Target: a minimum direct gap of 0.52 eV for ZrSiC2 (Cm), give or take 0.02 eV. The setting to find is the strain along [001] under uniaxial stress. Calculations are done with GLLB-SC in GPAW. Before these calculations, the structures had been relaxed with PBE. The available settings are -3, -2, -1 and 0 %. There are no runs at any other setting.

Starting point: 0 %, which gives 0.84 eV. Too high at an extreme setting means the search can only move one way. The next run uses −1 % and returns 0.73 eV. Draw a straight line through the last two points: it hits the target near −2.9 %. We take −3 %, the closest setting, and get 0.51 eV. This lies within the tolerance of the target, and the search is done.